# Screening films that contain oxygen for a target electron affinity

The question is which of 11 films that contain oxygen reaches an electron affinity of 1.13 eV, with a tolerance of 0.10 eV. Candidates are calculated individually with PBEsol in the unnamed code. Earlier calculations provide the band gap of all candidates. They are collected in the table below.

| candidate | crystal structure | film | band gap (eV) |
|---|---|---|---|
| RbSrCO3F(11-20) | P-6m2 | 5.3 Å | 3.638 |
| Mg5Zn2O7(110) | – | 10 Å, Zn at the surface | 1.230 |
| LaTaSiGeO8(100) | I-4m2 | 10.4 Å | 2.588 |
| LiAlO2(11-20) | R-3m | 14.0 Å | 3.633 |
| Al2Ga2SiO8(001) | C2/m | 7.5 Å | 1.577 |
| Ba3Lu2O6(101) | I4/mmm | 4.2 Å | 2.595 |
| NbGaO4(010) | Cmmm | 10.0 Å | 1.692 |
| SiO2(110) | rutile | 8.9 Å | 3.573 |
| V2O5(100) | Pmmn | 3.5 Å | 2.441 |
| BeO(100) | P4_2/mnm | 11.5 Å | 5.899 |
| ZrO2(100) | Pca2_1 | 5.3 Å | 3.758 |

The candidates are films that contain oxygen. For such films that contain oxygen, earlier results link a larger band gap with a smaller electron affinity in most cases. The choice relies on this link.

Starting with Al2Ga2SiO8(001), the result is 5.06 eV.

Above target. Next is ZrO2(100), chosen for its larger band gap (3.758 eV), with the result 3.60 eV.

The value exceeds the target, so the search moves to a larger band gap. BeO(100), at 5.899 eV, gives 1.08 eV.

This crystal meets the target, which ends the search.